Which of 10 films that contain germanium has a work function of 4.817 eV, within 0.050 eV? This is answered by calculating the work function of one candidate at a time, with PBE in the unnamed plane-wave code.

Previous calculations provide the mean nearest-neighbour distance of each candidate. They are summarised in the table below.

```
candidate,crystal structure,film,mean nearest-neighbour distance (Å)
NiPdSiGe(100),Pmn2_1,6.7 Å,2.335
TiNbSiGe(010),Cm,9.1 Å,2.584
Ti2NiIrGe2(100),Pmn2_1,5.8 Å,2.472
LaGeSn(100),I-4m2,6.5 Å,2.862
La3ScGe3(11-20),P-6m2,11.7 Å,2.889
LiSiGe(11-20),R3m,5.8 Å,2.486
TiGe(0001),P6_3/mmc,12.7 Å,2.527
TiCo3Ir3Si3Ge2(100),–,"14 Å, Ti at the surface",2.370
NiRuGe2(100),P2_1,4.8 Å,2.429
SiGe2Sn3C6(010),Cm,5.1 Å,1.888
```

Within films that contain germanium, previous results show an opposite trend between the two properties: as the mean nearest-neighbour distance increases, the work function mostly decreases. The next candidate is chosen with this in mind.

For the first candidate, NiRuGe2(100), the calculation gives 4.472 eV.

Too low, so the next choice is NiPdSiGe(100), whose mean nearest-neighbour distance is smaller (2.335 Å). The result is 4.508 eV.

The last result is too low, so a crystal with a smaller mean nearest-neighbour distance is next: SiGe2Sn3C6(010), whose mean nearest-neighbour distance is 1.888 Å. It gives 4.808 eV.

The search stops here, since this crystal is the one that was looked for.